### Locating a desired band gap among crystals that contain aluminium

The aim was to identify which of 10 crystals that contain aluminium had a band gap of 1.387 eV within 0.100 eV. Candidates were calculated one after the other with RPBE in Elk 10.4.9. The calculations were carried out on structures relaxed with PBE.

The following table contains the mean atomic mass of all candidates, which was known in advance.

```
candidate,structure,mean atomic mass (u)
ZrAl,R-3m,59
Y2ScAlN4,R-3m,38
AlInS3,P6_3/mmc,48
TiAl,R-3m,37
NbAlC2,R-3m,36
GaAlN2,P-4m2,31
Al4AsP3,P-43m,34
ScAlCl6,R-3,36
AlP,zinc blende,29
Al2AsP,P-4m2,40
```

For crystals that contain aluminium, earlier results indicated that the band gap was mostly smaller when the mean atomic mass was higher. The choice of candidates followed this trend. The first candidate was ScAlCl6, with a calculated band gap of 3.075 eV. The result exceeded the target, so a candidate with a higher mean atomic mass was calculated next. For AlInS3, with 48 u, the result was 1.087 eV. This result was too low, so a crystal with a lower mean atomic mass was taken next: Al2AsP, with 40 u, gave 1.346 eV. This crystal was accordingly the one sought, and no further candidates were examined after three runs.